The aim is to find the biaxial strain in the (100) plane at which Sr2ZrSnO6 (I4/m) has a volume per atom of 13.13 Å³, within 0.02 Å³. The runs use PBEsol in VASP. Calculations are available only at -2.4, -1.6, -0.8 and 0 %.

A first calculation at 0 % yields 13.51 Å³.

So far the value was too high. The search moved to -1.6 % because stretching a crystal usually gives it more volume. This run gave 13.25 Å³.

A linear estimate from the last two runs puts the target near -2.34 %. The closest setting is -2.4 %, which gives 13.12 Å³.

The result lies within the tolerance. No further runs were needed.